## Target minimum direct gap among crystals of space group R3m

Using PBEsol in GPAW 26.7.0, we look through 12 crystals of space group R3m one by one for a minimum direct gap of 2.839 eV, within 0.200 eV. Structures were not relaxed in these runs but taken from a prior relaxation with LDA.

Below, each candidate is listed with its known mean atomic mass.

```
candidate   mean atomic mass (u)
BaCaPt3O8                   68.5
Si3SnO8                     27.6
HfSi3O8                     32.6
Si3GeO8                     23.7
ScNbCo2Sb2                  83.2
Be3CdSe3S                   51.1
ScNbCo2Bi2                 112.3
ZrTiPb2O6                   64.9
MgHgSe2                     95.7
Ga2AsP                      61.3
InCuPI                      84.1
ZrSi3O8                     25.3
```

Previous results for crystals of space group R3m point to a trend: a higher mean atomic mass mostly comes with a smaller minimum direct gap. The search follows this trend.

1. We start with Si3SnO8, which gives 3.339 eV.
2. Too high, then, so we look for a higher mean atomic mass and pick HfSi3O8 (32.6 u). The result is 4.644 eV.
3. Against the rule of thumb, HfSi3O8 ends up further from the target. The mean atomic mass is therefore only part of the picture, and the search continues. Since the value is too high, a crystal with a higher mean atomic mass comes next. That is ZrTiPb2O6, at 64.9 u, and it yields 2.673 eV.

That matches the target of 2.839 eV, and the search stops after three runs.